### Crystals that contain germanium screened for a prescribed minimum direct gap

From a set of 14 crystals that contain germanium, a crystal with a minimum direct gap of 0.80 eV, allowing a deviation of 0.10 eV, is to be found. Each candidate is calculated individually in VASP 6.6.1 at the MS2 level. Earlier calculations provide the volume per atom for each candidate. These values are collected below.

```
candidate,structure,volume per atom (Å³)
Ca2Ge,antifluorite,30.6
Cs2PtGe2,P-3m1,45.0
Si2GeO6,C2,13.0
SiGe,P-3m1,21.4
GeSnO4,Cmmm,10.8
HfSi2GeO8,I-4m2,10.1
ZrGeO4,Pmn2_1,11.2
SiGe2SnO8,C2/m,9.7
Li2MoGeO6,R-3,9.5
SiGe,wurtzite,21.4
GeO2,P6_222,16.9
SiGe,Ama2,21.4
TiGeO3,Amm2,12.0
HfGeO4,Cmmm,11.0
```

Among crystals that contain germanium, earlier results show that the minimum direct gap is mostly smaller where the volume per atom is larger. The candidates are chosen with this in mind.

1. The first candidate is ZrGeO4, for which a minimum direct gap of 2.23 eV is obtained.
2. This result is above the target, so a crystal with a larger volume per atom is taken next: SiGe (wurtzite), whose volume per atom is 21.4 Å³. It gives 0.99 eV.
3. The last result exceeds the target. A candidate with a larger volume per atom is therefore calculated: Ca2Ge (30.6 Å³), which yields 0.71 eV.

This is within the tolerance around the target of 0.80 eV, so this crystal is the one sought. The search is ended after three runs.